# Finding the biaxial strain in the (001) plane that gives HfNiSi2 (Pmn2_1) a target mean nearest-neighbour distance

This search asks at which biaxial strain in the (001) plane the mean nearest-neighbour distance of HfNiSi2 (Pmn2_1) reaches 2.4368 Å, within 0.0020 Å. PBEsol calculations in the unnamed code answer it. A run is possible at 0, +0.75, +1.5 and +2.25 %, and at no setting in between or beyond.

At +0.75 %, the first calculation yields 2.4458 Å.

So far the result is too high. Because stretching a crystal usually moves its atoms apart, the next run uses 0 % and obtains 2.4360 Å.

That matches the target of 2.4368 Å within the tolerance, and the search ends after two runs.